At what strain along [0001] under uniaxial stress does the volume per atom of In2SbP (R3m) come to 29.71 Å³, within 0.02 Å³? To find out, we ran PBEsol calculations in GPAW at several settings. Only the settings -1.5, -0.75, 0, +0.75 and +1.5 % are available for runs, so the search is limited to these.

Starting from 0 %, the result is 29.60 Å³.

Our current value is too low. Physics points the way here: stretching a crystal usually gives it more volume. Following that, we moved to +0.75 % and obtained 29.71 Å³.

With that, the result sits within the tolerance of the target, and the search closes after two runs.